The density of HfSeS (P3m1) depends on the biaxial strain in the (0001) plane, and the task is to find the setting at which it equals 7.472 g/cm³ within 0.020 g/cm³. All calculations use MACE-MPA-0+D3(BJ) in MACE 0.3.16. For this question, the available settings are -3.6, -2.4, -1.2 and 0 %. Runs at any setting in between cannot be made.

The search begins at -1.2 %, where the result is 7.186 g/cm³.
So far the value is too low. Since stretching a crystal usually lowers its density, the next setting should lie on the side that corrects this, and -3.6 % was chosen. It gave 7.470 g/cm³.
This result lies close enough to the target, so no further runs are needed.